Which of the films with (11-20) faces that contain phosphorus had the wanted ionisation energy

The goal was to find, among 11 films with (11-20) faces that contain phosphorus, a crystal with an ionisation energy of 4.775 eV, give or take 0.050 eV. Candidates were calculated one by one with HSE06@PBE in GPAW 26.7.0. The structures used here had first been relaxed with PBE.

Earlier calculations had already given the band gap of each candidate, as listed below.

| candidate | crystal structure | film | band gap (eV) |
|---|---|---|---|
| K4ZnP2(11-20) | R-3m | 14.1 Å | 1.05 |
| AlB2SbP2(11-20) | P3m1 | 7.2 Å | 0.97 |
| Al2Ga2SbP2N(11-20) | – | 8 Å, N at the surface | 2.00 |
| AlGa2As2P(11-20) | P3m1 | 8.0 Å | 1.83 |
| Li4CdP2(11-20) | R-3m | 10.9 Å | 1.46 |
| Al4Ga6Sb5P5(11-20) | – | 9 Å, P at the surface | 0.96 |
| AlGaSbP(11-20) | R3m | 8.3 Å | 1.50 |
| GaInP2(11-20) | R3m | 8.1 Å | 2.04 |
| Ga2AsP(11-20) | P3m1 | 7.9 Å | 2.18 |
| AlInP2(11-20) | R3m | 8.1 Å | 2.18 |
| Al2SbP(11-20) | R3m | 4.1 Å | 2.53 |

This rule held for films with (11-20) faces that contain phosphorus in earlier results: those with a larger band gap mostly had a higher ionisation energy. It shaped the order of the search.

First came AlGa2As2P(11-20), and its ionisation energy turned out to be 5.639 eV. Too high, and the search moved to a smaller band gap, choosing K4ZnP2(11-20) (1.05 eV), which gave 3.211 eV. According to a linear estimate, the target corresponded to a band gap of about 1.55 eV. The best match left was AlGaSbP(11-20), at 1.50 eV, giving 5.294 eV. The last two points, on a straight line, placed the target at a band gap of about 1.39 eV. Among those left, Li4CdP2(11-20) with 1.46 eV came closest. Its result was 4.753 eV. This crystal met the target, and the search ended there.